For W2TeSe3 (P3m1), the pressure is to be found at which the effective electron mass equals 0.420 mₑ within 0.005 mₑ. To this end, a series of calculations is performed in VASP with rev-vdW-DF2. Runs were possible at 0, 2, 4 and 8 GPa only, and the discussion below is confined to these settings.

At 0 GPa, the initial calculation yields a value of 0.478 mₑ.
An extreme setting was chosen for the first run, and the result exceeds the target. Consequently the search is confined to one side of the range. The next run, at 4 GPa, returns 0.421 mₑ.
With this result, the target of 0.420 mₑ is met within the tolerance, and the search concludes after two runs.